SrTe (rock salt): minimum direct gap controlled by isotropic strain

Question: at which isotropic strain does the minimum direct gap of SrTe (rock salt) reach 2.23 eV, within 0.01 eV? Calculations with PBEsol in the unnamed plane-wave code answer it. Runs are possible only at the following settings: -1.5, -1, -0.5, 0, +2 and +2.5 %.

First run: +2 %, giving 2.44 eV. Too high. With one run the direction is unknown, so a second run is made at -0.5 %. It gives 2.30 eV.

A linear estimate from the last two runs gives about -1.75 %. The next run uses the nearest setting, -1.5 %, and gives 2.23 eV. The target 2.23 eV is met within the tolerance, and the search ends.